## The effective electron mass of crystals of space group Cm: looking for a target value

The target is an effective electron mass of 0.04 mₑ, within 0.01 mₑ, among 10 crystals of space group Cm. Calculations with PBE+D3 in CP2K were done for one candidate at a time. The crystal structures had already been relaxed with PBE before these calculations were done.

Values of the minimum direct gap from earlier calculations are available for all the candidates and are listed in the table.

```
candidate	minimum direct gap (eV)
AlGaIn2Se6	0.689
AlGaIn2S6	1.260
Al2Ga2InAs5	0.497
AlGa5N6	2.030
AlGa3O6	2.525
Li4SiGeS6	2.394
AlGaIn2O6	1.347
Cd3HgSe2S2	0.302
Al2InN3	1.826
Sn4Se5S3	0.418
```

In earlier results for crystals of space group Cm, the minimum direct gap and the effective electron mass mostly rise together, with a larger minimum direct gap going with a larger effective electron mass, and this guided the choice.

The search started with Li4SiGeS6, giving an effective electron mass of 0.90 mₑ. The value is above the target, so the next candidate has a smaller minimum direct gap. This is Cd3HgSe2S2 (0.302 eV), which gives 0.04 mₑ. This meets the target: Cd3HgSe2S2 gives 0.04 mₑ, after two runs altogether.